So here's the problem: for Co2NiRuSi8 (P4/mmm), what pressure gives a density of 5.22 g/cm³, to within 0.01 g/cm³? We'll work it out with SevenNet-l3i5 calculations in SevenNet 0.13.0. The set of possible runs is limited to 0, 2, 4, 6 and 8 GPa.

At 0 GPa, the first calculation comes out at 5.16 g/cm³. The value so far is too low. We know that pressure raises the density, so the next setting should lie on the side that corrects this. That points to 4 GPa, which gives 5.28 g/cm³. Using a straight line through the two latest runs, we'd expect the target at about 2.0 GPa. We run the nearest setting, 2 GPa, and get 5.22 g/cm³. So the result falls within the tolerance, and the search is finished after three runs.